Among 14 crystals that contain indium, I look for a bulk modulus of 156 GPa within 4 GPa. Each candidate is calculated in turn with PET-OMat-S in UPET. From earlier calculations, I have the following values of formation energy for the candidates.

```
candidate      structure  formation energy (eV/atom)
In5As2P3           I-4m2                       -0.23
GaIn4Sb4As          R-3m                        0.03
AlGaIn10N12        I-42m                       -0.10
Y4InN5              R-3m                       -1.39
Sc3Al3In2N8           Pm                       -1.11
Y2Sc3InAs6            Cm                       -1.13
InAgSn                Cm                        0.04
InNiAu2           P4/mmm                       -0.09
La2GaIn           P4/mmm                       -0.54
Ga2In3Sb4As         Imm2                       -0.13
Ga4InN5              R3m                       -0.36
In8As5P3            Amm2                       -0.23
Sc2Ga3InN6          P31m                       -0.75
InSb         zinc blende                       -0.11
```

Among crystals that contain indium, a higher formation energy has mostly gone with a lower bulk modulus in earlier results, and I rely on this to choose among the candidates. For the first candidate, InNiAu2, the calculation gives 126 GPa. Too low. A crystal with a lower formation energy comes next, namely La2GaIn at -0.54 eV/atom, which gives 49 GPa. The result for La2GaIn moved away from the target, against the rule of thumb, so the formation energy is not all that matters. Since the value is too low, the next candidate should have a lower formation energy. I take Y4InN5 (-1.39 eV/atom), which yields 154 GPa. This crystal matches the target of 156 GPa within the tolerance, so it is the one I was looking for. The search took three runs.